Setting the volume per atom of SrZn2Ge2 (I4/mmm) by adjusting the pressure

Using SIESTA 5.4.2 at the PBEsol level, I search for the pressure that brings the volume per atom of SrZn2Ge2 (I4/mmm) to 19.93 Å³, with a tolerance of 0.02 Å³. I could only run calculations at 0, 0.5, 1 and 1.5 GPa, so the answer is restricted to these settings.

At 1 GPa, the first calculation yields 19.63 Å³. At this point my result was too low. It is known that pressure lowers the volume per atom, so the next setting I chose was 0 GPa, and it yielded 19.93 Å³. This matches the target of 19.93 Å³ within the tolerance, so I stopped the search after two runs.